### Screening crystals of space group Cmmm for a target Young's modulus

For 13 crystals of space group Cmmm, the aim is to find one with a Young's modulus of 54 GPa (tolerance 9 GPa). The Young's modulus was obtained one candidate at a time, using PET-OMat-S in UPET 0.3.1.

Earlier calculations provide volume per atom for all candidates, as summarised below.

```
candidate   volume per atom (Å³)
Al5Co2Ru3                 12.849
MnCr5                     11.480
LaNi2Cu3                  15.041
ZrHfCo4Si4                13.457
Fe2CoSn3                  17.763
Ca2NiH4                   12.554
Co2PdPt                   13.360
ZrHf2TaN4                 11.512
AlIn3Au2                  23.061
Al3Sn                     19.823
Al4Ni3Pt                  12.718
TiCoNi2Si8                14.157
CoIr2Sn3                  19.362
```

Previous results on crystals of space group Cmmm were used as a guide. For these, a larger volume per atom has mostly been accompanied by a lower Young's modulus. The first candidate is CoIr2Sn3, for which a Young's modulus of 179 GPa is obtained. To bring the result down, AlIn3Au2 was tried, having a larger volume per atom of 23.061 Å³. It gives 52 GPa. This is therefore the crystal that was being looked for, with the target of 54 GPa met within tolerance.